We want the density of Al7Ni5Pt2 (P2/m) to come to 8.303 g/cm³, within 0.009 g/cm³, and ask which share of Ni replaced by Co achieves this. The answer comes from PBEsol calculations in VASP. We can carry out runs at 0, 20, 60, 80 and 100 % and at no other settings.

Starting at 0 %, we find 8.284 g/cm³. An extreme setting was used first, and it produced a value below what we want. The search can only go one way from there. The next run, with 60 %, gives 8.416 g/cm³. The target lies between the results at 0 % and 60 %, so we try 20 %, which lies between them. It gives 8.330 g/cm³. The search ends without a match. Of the two neighbouring settings 0 % and 20 %, whose results enclose 8.303 g/cm³, 0 % comes closest with 8.284 g/cm³, though still outside the tolerance. If we draw a straight line between the two results, it meets the target at about 8 %.